**Locating the share of Se replaced by S at which TiCrSe3 (single layer) attains a given lattice parameter a**

For TiCrSe3 (single layer), the question is which share of Se replaced by S brings the lattice parameter a to 3.5988 Å, within 0.0030 Å. This is answered by calculations with PBE in VASP. Runs are limited to 0, 16.7, 66.7, 83.3 and 100 %, and no intermediate settings are available.

Starting at 66.7 %, we obtain 3.5034 Å. Because this is below the target and one run cannot show the trend, a second run at 16.7 % is needed. It yields 3.5911 Å.

Moving further in the same direction, to 0 %, is the next step, since the last one was right but insufficient. It gives 3.5985 Å. The target value is thus reached within the tolerance, and the search ends at this point.